### Step by step: choosing the biaxial strain in the (0001) plane for a wanted strain normal to the plane in TaNb3Co8 (R3m)

In this example we wanted to know at which biaxial strain in the (0001) plane the strain normal to the plane of TaNb3Co8 (R3m) reached 1.42 %, within 0.10 %. We answered this with PBE calculations in VASP. We restricted ourselves to -2, -1, +1 and +2 %, because no calculations could be carried out at any other setting.

We began with a run at +1 %, which gave -0.67 %. At this point the value was too low. We knew that a crystal that is stretched in a plane usually gets thinner across it, so we chose -1 % as the next setting, on the side that this pointed to. It gave 0.71 %. We drew a straight line through the last two results. It crossed the target at about -2.0 %, so we ran the nearest available setting, -2 %, and got 1.47 %. Since this was close enough to the target of 1.42 %, no further runs were needed.